AlGaIn2S6 (P-6m2) and the pressure needed for a target volume per atom

We look for the pressure that brings the volume per atom of AlGaIn2S6 (P-6m2) to 20.434 Å³, within 0.020 Å³, using r2SCAN calculations in VASP 6.6.1. Each candidate setting must come from this list: 0, 0.5, 1, 1.5 and 2 GPa.

We start at 0 GPa and obtain 20.884 Å³. The value so far is too high. Since pressure lowers the volume per atom, the next run moves to 0.5 GPa, which gives 20.765 Å³.

A straight line through the last two runs reaches the target at about 1.89 GPa. The nearest available setting is 2 GPa, and it gives 20.426 Å³. The value falls inside the tolerance around the target, which ends the search after three runs.